The goal is a Fermi velocity of 7.44 ×10⁵ m/s for TiRu (CsCl type), within 0.01 ×10⁵ m/s. We look for the pressure that gives it. The runs use PBEsol in the unnamed plane-wave code. There are runs at 0, 1.5, 3 and 4.5 GPa. Those are the only settings we can use.

At 0 GPa, the first run gives 7.36 ×10⁵ m/s. At the extreme setting used first, the computed value is too low. The remaining settings lie on a single side, and 3 GPa is taken next. It gives 7.46 ×10⁵ m/s. The runs at 0 GPa and 3 GPa enclose the target. So 1.5 GPa, lying between them, comes next. It gives 7.41 ×10⁵ m/s. The target 7.44 ×10⁵ m/s lies between the results for 1.5 GPa and 3 GPa. These two are neighbours among the settings. Neither result is within the tolerance. The closest is 3 GPa, with 7.46 ×10⁵ m/s. A straight line between the two results reaches the target at about 2.4 GPa.